### Solving for the pressure at which NiCu (P3m1) reaches a target lattice parameter a

The target is a lattice parameter a of 2.481 Å for NiCu (P3m1), within 0.003 Å. The setting to vary is the pressure. Each run uses PET-OMat-S in UPET 0.3.1. We can run the calculation at 0, 2, 4 and 8 GPa, and at no other setting.

First run: at 0 GPa, the value is 2.505 Å.

The value so far is too high. We know that pressure usually shortens the lattice parameters. The next setting is therefore 4 GPa. It gives 2.487 Å.

The value moved toward the target but fell short of it. We go further, to 8 GPa. The result is 2.472 Å.

The search ends without a match. Neighbouring settings 4 GPa and 8 GPa bracket the target 2.481 Å. Both results lie outside the tolerance. Setting 4 GPa comes closest, with 2.487 Å. Interpolating between the two gives about 5.6 GPa.